The aim is to find, among 9 crystals that contain carbon, a crystal with a Young's modulus of 86 GPa, allowing 20 GPa. Calculations with MACE-MPA-0 in MACE are done for one candidate after another.

The volume per atom of every candidate is already known from earlier calculations and is collected below.

```
candidate   structure  volume per atom (Å³)
HfTaNb2C4        Cmmm                 11.59
TiNbAlC         P-6m2                 14.36
ScAl2CNO         R-3m                 11.27
Si4Ge3CO16         C2                 14.19
Ti2Nb2CN3      I4/mmm                 10.28
HfNb2CN2        P-3m1                 11.37
TiTa2VC4         P2/m                 10.39
TaAlWC            R3m                 14.25
GdY2SbC        P4/mmm                 23.67
```

Earlier results give a useful pointer here: among crystals that contain carbon, those with a larger volume per atom tend, in most cases, to have a lower Young's modulus. For TaAlWC, the first candidate, the calculated Young's modulus is 152 GPa. This is too high, so a crystal with a larger volume per atom is chosen next: TiNbAlC, with a volume per atom of 14.36 Å³. It gives 228 GPa. Against the guiding tendency, TiNbAlC ends up further from the target, a reminder that the volume per atom is not all that counts. We carry on. As the value is too high, the next candidate should have a larger volume per atom. For GdY2SbC, with 23.67 Å³, the calculation gives 95 GPa. Since this result falls within the tolerance, this is the crystal that was sought, found after three runs.